**Searching crystals that contain selenium for a target density**

Here the question is which of 12 crystals that contain selenium gives a density of 7.27 g/cm³. A deviation of 0.20 g/cm³ is allowed. The density is calculated candidate by candidate, using PBE+D3(BJ) in GPAW. For each candidate, the mean atomic mass is known in advance. It is shown below.

\begin{tabular}{lrr}
\hline
candidate & structure & mean atomic mass (u) \\
\hline
Al4Se3S & P3m1 & 47 \\
Sn3Se5S & P3m1 & 87 \\
Re2W2TeSe7 & P3m1 & 118 \\
Ti3TaSe8 & P-3m1 & 80 \\
Hf2TaSe3S3 & P3m1 & 97 \\
Ga2SeS & P-3m1 & 63 \\
HfWMo2Se8 & Pmm2 & 99 \\
ZrSnSe4 & C2/m & 88 \\
NbWSe2S2 & P-6m2 & 83 \\
TeSe & P2 & 103 \\
InSbTe2Se & P2\_1/m & 114 \\
Ta2Te2SeS & P3m1 & 121 \\
\hline
\end{tabular}

Among crystals that contain selenium, a higher mean atomic mass mostly goes with a higher density. Earlier results show this. We use it to pick the next candidate.

1. First comes HfWMo2Se8. Its result is 7.97 g/cm³.
2. That is too high. So the next crystal should have a lower mean atomic mass. The choice is ZrSnSe4, with a mean atomic mass of 88 u. It gives 5.80 g/cm³.
3. Draw a straight line through the last two results. It reaches the target near a mean atomic mass of 95 u. The closest remaining candidate is Hf2TaSe3S3, with 97 u. Its result is 7.38 g/cm³.

The search ends here. This crystal is the one sought.